# Searching hafnium-doped crystals that contain oxygen for a target change in volume per atom

A change in volume per atom of 1.52 % is wanted, within 0.20 %. The candidates are 17 hafnium-doped crystals that contain oxygen. Each is calculated in turn, with r2SCAN in the unnamed code. Earlier work provides distance to the site's neighbours for each candidate, as listed in the following table.

| candidate | crystal structure | defect | mean distance to neighbours (Å) |
|---|---|---|---|
| YVO4 | I4_1/a | Hf-doped, cell of 24 atoms | 1.97 |
| WO3 | P4/nmm | Hf-doped, cell of 32 atoms | 2.02 |
| SrZrTeO6 | P312 | Hf-doped, cell of 54 atoms | 2.09 |
| ZrSiO4 | I4_1/amd | Hf-doped, cell of 48 atoms | 2.19 |
| Ca3InO | Pm-3m | Hf-doped, cell of 35 atoms | 2.11 |
| ScTaO4 | P2/c | Hf-doped, cell of 24 atoms | 2.09 |
| TaNbO5 | P2/m | Hf-doped, cell of 28 atoms | 2.07 |
| CuScO2 | P6_3/mmc | Hf-doped, cell of 32 atoms | 2.10 |
| YCuO2 | R-3m | Hf-doped, cell of 28 atoms | 2.11 |
| TiNbO4 | I-4m2 | Hf-doped, cell of 30 atoms | 2.07 |
| BaSrZr2O6 | I-42m | Hf-doped, cell of 40 atoms | 2.09 |
| LaYO3 | P-3m1 | Hf-doped, cell of 30 atoms | 2.23 |
| LiLa2FeO6 | R-3 | Hf-doped, cell of 40 atoms | 2.44 |
| LaN3O6 | R3m | Hf-doped, cell of 50 atoms | 2.30 |
| Ba2ZrTiO6 | Fm-3m | Hf-doped, cell of 40 atoms | 2.10 |
| Li2TaNbO6 | R3 | Hf-doped, cell of 40 atoms | 2.07 |
| Ce2YO3 | P-3m1 | Hf-doped, cell of 24 atoms | 2.18 |

It has been found for hafnium-doped crystals that contain oxygen that, where the distance to the site's neighbours is larger, the change in volume per atom is mostly smaller. This guides the search. For Hf-doped WO3, taken first, a change in volume per atom of 2.34 % is found. This is too high. So a crystal with a larger distance to the site's neighbours is taken next: Hf-doped TaNbO5, with 2.07 Å. It gives 1.35 %. This crystal is accordingly the one looked for, and no further crystals are examined.